**Selecting from crystals of space group P2 that contain oxygen by their electronic permittivities**

Calculations with r2SCAN, carried out in the unnamed code for one candidate after another, are used to find which of 9 crystals of space group P2 that contain oxygen has an electronic permittivity of 4.80 within 0.08.

As a starting point, the minimum direct gap of each candidate is taken from earlier calculations and shown in the table.

```
candidate	minimum direct gap (eV)
HfSiO4	5.274
SnSiO4	2.902
Hf3SnO8	4.528
LuTa2InO8	4.342
TaNbBi2O8	2.707
Sc2TaNbO8	4.186
TaNbIn2O8	4.082
TaNbGa2O8	3.875
SiGeO4	5.156
```

For crystals of space group P2 that contain oxygen, earlier results link a larger minimum direct gap to a lower electronic permittivity in most cases. The choice of the next candidate follows this rule.

The first candidate is SiGeO4, whose electronic permittivity comes out at 2.64. This is too low, so a crystal with a smaller minimum direct gap comes next: TaNbGa2O8, with 3.875 eV. It gives 4.82. That matches the target of 4.80 within the tolerance, so this is the crystal that was looked for.